Which pressure gives CdS (P6_3mc) the wanted volume per atom?

For CdS (P6_3mc), the task is to find the pressure at which the volume per atom comes to 24.75 Å³, give or take 0.09 Å³. The runs were done with PBE in the unnamed plane-wave code. One thing to be aware of is that the setting cannot be varied freely. Runs are possible at 0, 1.5, 3 and 4.5 GPa and at no other values.

Starting at 4.5 GPa, the value is 24.23 Å³. The current result is too low, and pressure lowers the volume per atom. Putting those two together, the next setting to try was 3 GPa. It gave 24.75 Å³. Since this is within the tolerance, the search is finished, with two runs in total.